Calculations with r2SCAN in VASP serve to determine the pressure at which BaO (NiAs type) reaches a mean nearest-neighbour distance of 2.7008 Å, within 0.0070 Å. The accessible settings are limited to 0, 4, 8, 12 and 16 GPa, and no intermediate values can be run.

Starting at 0 GPa, the result is 2.7407 Å.

So far the result is too high, and pressure usually brings the atoms closer together. This points to 8 GPa as the next setting, which yields 2.6619 Å.

The last two runs, joined by a straight line, put the target near 4.1 GPa. 4 GPa is the closest available setting and gives 2.6974 Å.

Here the result falls within the tolerance, which concludes the search.